**Finding the biaxial strain in the (0001) plane that gives AlN (wurtzite) a specified band gap**

At which biaxial strain in the (0001) plane does the band gap of AlN (wurtzite) come to 5.17 eV, within 0.03 eV? Calculations with G0W0@PBE, carried out in ABINIT, are used to answer this. Before these calculations, the structures were relaxed with PBE. A run may be performed at each of the settings -1.5, -0.75, 0, +0.75 and +1.5 %, but at no other setting.

The search begins at -0.75 %, where the result is 5.67 eV. The value is too high, and with only one run the direction is undetermined. The second run, at -1.5 %, gives 5.84 eV. Taking the last two runs and assuming a straight line, the target is expected near +1.46 %. The nearest possible setting is +1.5 %, and it gives 5.16 eV. The result agrees with the target of 5.17 eV within the tolerance, so the search is complete after three runs.